At which biaxial strain in the (11-20) plane does the volume per atom of Fe2Ni5 (R-3m) come to 10.94 Å³, within 0.02 Å³? This is determined below with EAM in LAMMPS 22 Jul 2025. The settings considered here are restricted to -0.75, 0, +0.75 and +1.5 %.

Starting at +1.5 %, the calculation gives 11.10 Å³. It is known that stretching a crystal usually gives it more volume. With the current value too high, the calculation was therefore repeated at +0.75 %, which yielded 11.00 Å³. A straight line through the last two runs reaches the target at about +0.30 %. The nearest available setting, 0 %, gives 10.90 Å³. No setting was found that meets the target. The results for 0 % and +0.75 %, which are adjacent, enclose 10.94 Å³, yet both lie outside the tolerance. The nearest value, 10.90 Å³, is obtained with 0 %, and a straight line between the two results reaches the target at roughly +0.30 %.